**Determination of the strain along [0001] under uniaxial stress that sets the uniaxial stress of MnFeTe2 (P-3m1)**

Question: at which strain along [0001] under uniaxial stress does the uniaxial stress of MnFeTe2 (P-3m1) reach 0.5 GPa, within 0.1 GPa? Calculations with PBE in GPAW 26.7.0 are used to answer it. For this search, runs are limited to -1, -0.5, +0.5 and +1 %.

Starting point: -1 %, with a result of -1.0 GPa. The current value is too low. Since more stretching needs more tensile stress, the next run moves to -0.5 %, which gives -0.5 GPa.

A straight line through the last two runs reaches the target at about +0.50 %. The nearest available setting is +0.5 %, which gives 0.5 GPa. With this result inside the tolerance of the target, the search is complete.